Our aim is a volume per atom of 12.87 Å³ for BaTiO3 (C222_1), within 0.02 Å³. The setting to vary is the biaxial strain in the (001) plane, and each run is a PET-OMAD-S+D3(BJ) calculation in UPET. Runs can be done at 0, +0.8, +1.6 and +2.4 %, but not at any setting in between or beyond.

At 0 %, the first result is 12.71 Å³.

Physics helps here: stretching a crystal usually gives it more volume. As the current value is too low, we move to +0.8 %. The result is 12.87 Å³. That is close enough to the target of 12.87 Å³, so the search ends after two runs.